The question now is at which biaxial strain in the (001) plane the mean nearest-neighbour distance of SrCaTi2O6 (Cmmm) reaches 2.0882 Å, to within 0.0009 Å. I answer it with rigid-ion Morse calculations in LAMMPS. My calculations are limited to the following settings: -2, -1, 0, +1 and +2 %.

I begin at +2 %, which gives 2.0910 Å. The current result is too high. I use the fact that stretching a crystal usually moves its atoms apart, so +1 % is the natural next step. It gives 2.0865 Å. I cannot reach 2.0882 Å with the settings available. The neighbours +1 % and +2 % bracket it without either being within the tolerance. My best choice is +1 %, with 2.0865 Å, and a straight line between the two results suggests about +1.4 %.